# Finding the biaxial strain in the (001) plane at which Al2GaAs2P (I-4m2) reaches a target minimum direct gap

The question here is at which biaxial strain in the (001) plane the minimum direct gap of Al2GaAs2P (I-4m2) reaches 1.094 eV, within 0.020 eV. Calculations with PBE in VASP are used to answer it. Within this work, runs are possible at 0, +1, +2 and +3 % and at no other settings.

A first run is made at 0 % and gives 1.302 eV.

A value that is too high at an end of the range leaves just one direction to go. So the search moves to +1 %. This run gives 1.235 eV.

Linear estimation from the last two runs gives about +3.1 %. Of the available settings, +3 % lies nearest, and it yields 0.947 eV.

The last two runs, joined by a straight line, place the target at about +2.0 %. At +2 %, the nearest setting to that, the result is 1.090 eV.

With this value inside the tolerance, the search is complete after four runs.

The table below lists all runs described above, in the order in which they were carried out.

```
strain (%),minimum direct gap (eV)
0,1.302
1,1.235
3,0.947
2,1.090
```